Among 11 crystals that contain oxygen, one with a Young's modulus of 172.0 GPa within 9.0 GPa is sought. PBEsol calculations in Quantum ESPRESSO, one candidate at a time. The formation energy of the candidates, from earlier calculations:

| candidate | formation energy (eV/atom) |
|---|---|
| Ba2TiPbO6 (Fm-3m) | -2.505 |
| Hf3SiO8 (Immm) | -3.307 |
| SiGe2SnO8 (Cmmm) | -1.939 |
| Cs3NbO8 (I-42m) | -1.489 |
| Mg4SiPbO8 (F-43m) | -2.341 |
| MgRh2O4 (spinel) | -1.315 |
| ZrSiO4 (Cmmm) | -2.952 |
| TiO2 (fluorite) | -2.898 |
| ZrGeO4 (I4_1/a) | -2.668 |
| Sr4S3O (Pm-3m) | -2.211 |
| MgZnSn2O6 (R3) | -1.884 |

Previous results for crystals that contain oxygen mostly pair a higher formation energy with a lower Young's modulus, and candidates are chosen accordingly.

1. Starting with MgRh2O4: Young's modulus 136.0 GPa.
2. Below the target, so a lower formation energy is tried next. Cs3NbO8, at -1.489 eV/atom, gives 31.3 GPa.
3. The result for Cs3NbO8 runs against the rule of thumb, showing that more than formation energy matters. The search continues. Since the result falls short, the next pick has a lower formation energy: Mg4SiPbO8 at -2.341 eV/atom, yielding 174.3 GPa.

Close enough to 172.0 GPa, so this is the crystal sought.